Choosing among crystals of space group Cmmm that contain silicon to match a set formation energy

The aim is to find a crystal among 8 crystals of space group Cmmm that contain silicon whose formation energy is −0.416 eV/atom, accurate to 0.010 eV/atom. Candidates are run one at a time with optB88-vdW in SIESTA 5.4.2.

Earlier calculations give the following volumes per atom for the candidates.

| candidate | volume per atom (Å³) |
|---|---|
| TiSi | 14.87 |
| ZrSi | 18.60 |
| Zn2SiO4 | 9.96 |
| ZrNbNi4Si4 | 13.56 |
| ZrTiNi4Si4 | 13.57 |
| ZrTi2TaSi4 | 16.21 |
| WSi | 14.89 |
| ZrHfNi4Si4 | 13.85 |

Among crystals of space group Cmmm that contain silicon, a larger volume per atom has mostly gone with a higher formation energy in earlier results. We use this to choose the next candidate.

For ZrHfNi4Si4, the first candidate, the calculated formation energy is −0.720 eV/atom. The value falls short of the target, which points to a larger volume per atom. The next candidate is WSi, with 14.89 Å³, giving 0.298 eV/atom. The result is too high. Choosing a smaller volume per atom, we take TiSi, whose volume per atom is 14.87 Å³, and get −0.475 eV/atom. The results gathered so far, together with the search rule, narrow the volume per atom of the wanted crystal to between 14.87 Å³ and 14.89 Å³. As there are no untried candidates in that range, the search ends here. The closest we got was TiSi's value of −0.475 eV/atom.